We looked for the biaxial strain in the (100) plane that brings the density of CoNi3B2 (C2) to 8.178 g/cm³ (tolerance 0.010 g/cm³), calculating with MACE-MPA-0 in MACE. The settings open to us are limited to -3.6, -2.4, -1.2 and 0 %.

Starting at 0 %, we obtain 8.095 g/cm³.

Because stretching a crystal usually lowers its density, a result that is too low calls for a move towards −2.4 %. That run gives 8.260 g/cm³.

Drawing a straight line through the last two results suggests about −1.2 %. The nearest setting we can use is −1.2 %, giving 8.183 g/cm³.

So −1.2 % is the answer, with 8.183 g/cm³, found in three runs.